Calculations with vdW-DF, run in SIESTA, are used to find the thickness of a hydrogen-capped film with (10-10) faces at which C (P6_3/mmc) has an ionisation energy of 4.04 eV to within 0.04 eV. Before the calculations, the structures were relaxed using PBE. Calculations are restricted to 4.4, 8.7, 13.1 and 17.4 Å, with no values in between.

At 13.1 Å, the first result is 3.36 eV.

This lies below the target, and one point gives no direction. A second run at 4.4 Å returns 4.04 eV. The result is close enough to the target, and no further runs are needed.